# A target mean nearest-neighbour distance among crystals of three elements

We have 9 crystals of three elements and want the one whose mean nearest-neighbour distance is 2.084 Å, within 0.030 Å. Each candidate gets its own PBEsol+D3(BJ) calculation in SIESTA, one after another. To guide the choice, this is the mean atomic mass of every candidate, already known:

```
candidate         mean atomic mass (u)
MgGeN2 (P3m1)                       31
Hg5SeS4 (I-4m2)                    121
GaInP2 (P3m1)                       62
Hg3TeS2 (P3m1)                     132
ZnCd3Te4 (P-43m)                   114
Cd2HgSe3 (P3m1)                    110
MgCdTe2 (P3m1)                      98
InAlN2 (P3m1)                       42
Si2GeO6 (C222)                      25
```

Earlier results for crystals of three elements show that a higher mean atomic mass mostly goes with a larger mean nearest-neighbour distance, and we use that to pick the next candidate.

The first calculation is for GaInP2, and the result is 2.402 Å. The value lies above the target. A crystal with a lower mean atomic mass should help, so MgGeN2 (31 u) is next, giving 1.881 Å. Drawing a straight line through the last two points, the target should sit near a mean atomic mass of 43 u. The closest remaining candidate is InAlN2, at 42 u, which gives 1.950 Å. We were aiming for 2.084 Å, and combining everything computed so far with the rule we searched by, the wanted crystal should have a mean atomic mass between 42 u and 62 u. The trouble is that no untried candidate lies in that range. Across three runs, the closest value was 1.950 Å, for InAlN2.